The question is at which biaxial strain in the (11-20) plane the strain normal to the plane of Ti3NbCo8 (R3m) reaches 1.214 %, within 0.200 %. I answer it with PBEsol calculations in GPAW. For this check, calculations are possible at -3, -1.5, +1.5 and +3 % only, and I cannot add intermediate settings.

My first setting was +3 %, which gives -2.049 %. Status: the value is too low. From physics, a crystal that is stretched in a plane usually gets thinner across it. I therefore ran -1.5 % next, which returned 1.112 %. The result is within tolerance of the target, so no further runs are needed. Total: two runs.